Using BLYP+D3 in GPAW, I calculate the density of one candidate at a time until one of 9 crystals of two elements reaches 2.66 g/cm³, within 0.20 g/cm³. I do not need to calculate the mean atomic mass. It is known for all candidates and listed here.

| candidate | mean atomic mass (u) |
|---|---|
| ZrSe2 (CdI2 type) | 83 |
| MoP (WC type) | 63 |
| MgB2 (P6/mmm) | 15 |
| HfS2 (CdI2 type) | 81 |
| GaP (wurtzite) | 50 |
| TaS2 (P6_3/mmc) | 82 |
| SiC (P6_3mc) | 20 |
| ZnO (wurtzite) | 41 |
| SiO2 (R32) | 20 |

Earlier results for crystals of two elements show that those with a higher mean atomic mass mostly have a higher density. I use this to guide my choice. For TaS2, the first crystal I calculate, the result is 6.89 g/cm³. To bring the value down, I go to a crystal with a lower mean atomic mass: SiC (20 u). It gives 3.14 g/cm³. That is too high, so I turn to a crystal with a lower mean atomic mass: MgB2, whose mean atomic mass is 15 u. It gives 2.75 g/cm³. This is the crystal I was looking for, so the search ends here.